Using PBEsol in VASP 6.6.1, I searched for the biaxial strain in the (110) plane at which ZnCdTe2 (P-4m2) has a strain normal to the plane of 2.89 %, with a tolerance of 0.30 %. In practice, runs were possible at the following settings and no others: -2.4, -1.2, +1.2 and +2.4 %.

At +2.4 %, the first calculation gives -3.08 %. It is known that a crystal that is stretched in a plane usually gets thinner across it. As the result up to this point was too low, this pointed towards -1.2 %, which gave 1.49 %. A linear estimate based on the last two runs gives about -2.3 %. The nearest available setting is -2.4 %, and there the result is 2.96 %. As this falls within the tolerance, no further runs were needed.